**Effect of biaxial strain in the (001) plane on the volume per atom of Si13Ge3 (Cm), with a target value in view**

At which biaxial strain in the (001) plane does the volume per atom of Si13Ge3 (Cm) reach 20.28 Å³, within 0.04 Å³? I answer this with Tersoff calculations in LAMMPS. I can run calculations only at the following settings: -1.6, -0.8, 0, +0.8 and +1.6 %.

The first run, at 0 %, gives 20.49 Å³. So far the result is too high. Because stretching a crystal usually gives it more volume, the next run used -1.6 %. It gives 20.09 Å³. Drawing a straight line through the last two results puts the target near -0.84 %. At -0.8 %, the nearest setting, I obtain 20.29 Å³. It matches the target of 20.28 Å³ within the tolerance. Search complete.